For Si2GeSn3N8 (Pm), I searched for the biaxial strain in the (100) plane that sets its density to 5.301 g/cm³, within 0.007 g/cm³, using r2SCAN in VASP 6.6.1. The settings available to me were limited to -0.75, 0, +0.75 and +1.5 %.

I started at +1.5 % and got 5.156 g/cm³. So far the value was too low. It is well established that stretching a crystal usually lowers its density, so the next setting to try was +0.75 %, and it gave 5.202 g/cm³.

By a straight line through the last two points, the target should lie around -0.86 %. At -0.75 %, the nearest setting, the result is 5.301 g/cm³. This falls within the tolerance, and I stopped there.